The aim is to find which of 9 crystals that contain tin has a minimum direct gap of 1.777 eV, within 0.040 eV. The minimum direct gap is calculated with PW91 in Quantum ESPRESSO, one candidate at a time. Structural relaxation was done separately, with PBE, before the properties were calculated.

For all candidates, the mean atomic mass is available in advance, as shown below.

```
candidate   structure  mean atomic mass (u)
Sr2TiSnO6        I4/m                    44
Si2Ge3SnN8         Pm                    36
Si4SnC5           R3m                    29
TiSn3O8         I-42m                    44
SnO2           P6_222                    50
Si3Sn2C5         P3m1                    38
Sr2TiSnO6      P4/mmm                    44
Zr3Sn3N8         R-3m                    53
Si4Ge5Sn           Cm                    59
```

The choice is guided by earlier results for crystals that contain tin, in which a higher mean atomic mass was mostly accompanied by a smaller minimum direct gap. The first candidate is Sr2TiSnO6 (I4/m), whose minimum direct gap comes out as 2.841 eV. The result lies above the target, so the search turns to Si4Ge5Sn, whose mean atomic mass of 59 u is higher. Its calculated value is 0.501 eV. A straight line fitted to the previous two results reaches the target at a mean atomic mass of about 51 u. Of those not yet calculated, SnO2 (50 u) comes nearest and yields 1.845 eV. From the last two results, a linear estimate puts the target at a mean atomic mass of about 50 u. The best match among the remaining candidates is Zr3Sn3N8, with 53 u. It gives 1.763 eV. This crystal meets the target of 1.777 eV within the tolerance, and the search ends after four runs.